### Which of the films that contain silicon meets a target electron affinity?

Using SIESTA 5.4.2 at the LDA level, we calculate the electron affinity of 12 films that contain silicon one at a time until a value of 4.64 eV, within 0.20 eV, is found. The crystal structures had previously been relaxed with PBEsol. Previously computed values of the band gap are collected for all candidates in the following table.

```
candidate       crystal structure             film  band gap (eV)
SiGeO4(110)                C222_1           10.0 Å            3.7
Si3Ge2C(11-20)               P3m1            3.6 Å            0.5
Si5Sn(010)                   Imm2  5.9 Å, H-capped            1.1
Y2Si2O7(110)                 C2/m            5.4 Å            3.7
CsKSiF6(110)                F-43m           12.1 Å            6.8
NaSi2N3(110)               Cmc2_1            4.8 Å            3.0
Si3Ge2Sn(100)                Imm2  6.0 Å, H-capped            1.1
SiO2(0001)                 P3_121            5.5 Å            3.5
Mg2SiSnN4(100)                I-4           11.8 Å            0.2
Si2GeN4(010)               P2_1/m            7.4 Å            1.0
SiGe3(10-10)               P6_3mc  6.9 Å, H-capped            1.1
Si2GeSn(11-20)                R3m  8.1 Å, H-capped            1.1
```

For films that contain silicon, earlier data suggest that the electron affinity is mostly smaller where the band gap is larger, which is used to direct the search.

The initial calculation, for Si5Sn(010), returns an electron affinity of 3.40 eV. As this falls short of the target, a crystal with a smaller band gap is chosen next: Mg2SiSnN4(100), with 0.2 eV, which gives 5.11 eV. A linear estimate from the last two results suggests that the target corresponds to a band gap near 0.4 eV. The nearest remaining candidate is Si3Ge2C(11-20), with 0.5 eV, which yields 4.49 eV. After three runs, Si3Ge2C(11-20) is found to give 4.49 eV, within tolerance of the target.